**Screening crystals that contain magnesium for a given formation energy**

Among 11 crystals that contain magnesium, we look for one whose formation energy is −2.066 eV/atom, to within 0.080 eV/atom. Each candidate is calculated separately with PBEsol, using VASP 6.6.1.

Before starting, it helps to recall the mean nearest-neighbour distance of the candidates, known from earlier calculations:

```
candidate       structure  mean nearest-neighbour distance (Å)
Lu2MgTiO6          P4/mmm                                 2.01
MgCd3Se2S2            R3m                                 2.55
MgZn2S3              C222                                 2.35
MgCd5Se3S3           P3m1                                 2.54
Mg2Cd                Cmcm                                 3.03
Mg2Zn4Ga3InO12         Pm                                 1.96
Mg7ZnCd2Te10           Pm                                 2.76
Mg5Co9Sb7             P-6                                 2.55
MgCd5               P-62m                                 3.00
MgAgPO4              Cmcm                                 1.72
CaMg            CsCl type                                 3.40
```

For crystals that contain magnesium, earlier results suggest a simple trend: the mean nearest-neighbour distance and the formation energy tend to rise together, so a larger mean nearest-neighbour distance mostly means a higher formation energy. We let this trend guide the search.

The calculation for MgCd3Se2S2 comes first and gives −0.765 eV/atom. This is too high, so we turn to a crystal with a smaller mean nearest-neighbour distance: Mg2Zn4Ga3InO12, whose mean nearest-neighbour distance is 1.96 Å. It gives −1.814 eV/atom. A linear estimate gives a mean nearest-neighbour distance of about 1.82 Å. Among the remaining candidates, MgAgPO4 comes closest at 1.72 Å. It gives −2.065 eV/atom. This crystal is the one we were looking for, so the search ends here.